We have been determining, by calculation with r2SCAN in the unnamed code, which shear strain between [11-20] and [1-100] gives KNbO3 (R3m) a mean nearest-neighbour distance of 2.0560 Å to within 0.0006 Å. Only the settings 0, +1.5, +3 and +4.5 % were available for runs, and no values between them have been computed.

Our starting point was 0 %, where the calculation gave 2.0654 Å. Since the first result was too high and had come from a setting at the edge of the range, every remaining candidate lay on a single side of it. The search moved to +3 %, and this run gave 2.0559 Å. The result matches the target of 2.0560 Å within the tolerance, and with two runs made the search was finished. Exactly 2.0560 Å would, on interpolating between the runs, be reached at about +2.97 %.